## Finding the share of Gd replaced by Y that gives GdScO3 (Pnma) a chosen formation energy

The aim is to find the share of Gd replaced by Y that gives GdScO3 (Pnma) a formation energy of −3.609 eV/atom, to within 0.002 eV/atom. Runs with PBEsol in the unnamed code settle the question. Runs are available only at the following settings: 0, 25, 50, 75 and 100 %.

The first run, at 100 %, gives −3.636 eV/atom. A first run at the edge of the range gave too low a value. There is nothing further out to try, so the search moves inward to 50 %, which yields −3.618 eV/atom.

A straight line through the last two runs reaches the target at about 25 %. The nearest available setting is 25 %, which gives −3.608 eV/atom. This is close enough to −3.609 eV/atom, so no further runs are needed.

Here is the full list of runs, kept in the order in which they were made.

\begin{tabular}{lr}
\hline
share replaced (\%) & formation energy (eV/atom) \\
\hline
100 & -3.636 \\
50 & -3.618 \\
25 & -3.608 \\
\hline
\end{tabular}